The target is an electron affinity of 3.7 eV, within 0.1 eV. There are 10 films that contain arsenic to choose from. Candidates are calculated one by one, using HSE03 in VASP. The geometries were not relaxed in this step. They had been relaxed with r2SCAN before. For each candidate, the band gap has already been calculated. The values are collected below.

| candidate | crystal structure | film | band gap (eV) |
|---|---|---|---|
| Al2Ga3As5(100) | I-4m2 | 6.0 Å | 0.7 |
| InAs(001) | Pa-3 | 11.3 Å | 0.7 |
| Ga5Sb2As2P(11-20) | R3m | 4.1 Å | 1.8 |
| Ga2InAs3(010) | Imm2 | 18.7 Å | 1.1 |
| Ga3Sb2As(100) | I-4m2 | 8.5 Å | 1.0 |
| GaIn2SbAs2(100) | Imm2 | 6.5 Å | 0.8 |
| BAs(110) | zinc blende | 8.5 Å | 1.0 |
| GaAs(001) | Pa-3 | 10.6 Å | 1.1 |
| Ga3AsN2(110) | Cmc2_1 | 10.3 Å | 1.9 |
| Al2In3As5(11-20) | R3m | 8.4 Å | 1.6 |

Among films that contain arsenic, a larger band gap mostly goes with a smaller electron affinity. Earlier results show this. We use it to pick the next candidate.

1. The first calculation is for BAs(110). It gives an electron affinity of 4.5 eV.
2. This lies above the target. A larger band gap should help. Ga5Sb2As2P(11-20) is taken next, with a band gap of 1.8 eV. The result is 3.6 eV.

This crystal meets the target of 3.7 eV. The search is complete.